This section searches for the thickness of a film with (110) faces that brings the mean nearest-neighbour distance of LiAl (Fd-3m) to 2.7214 Å, to within 0.0009 Å, using PBE calculations in the unnamed plane-wave code. The choice is limited to 6.7, 11.2, 15.7 and 20.2 Å, since these are the only settings at which runs can be made.

The first run, at 6.7 Å, gives 2.7151 Å.

The search began at the edge of the available settings, where the result came out too low. This leaves one direction open, and the run with 11.2 Å gives 2.7219 Å. Since this falls within the tolerance, the search is complete after two runs.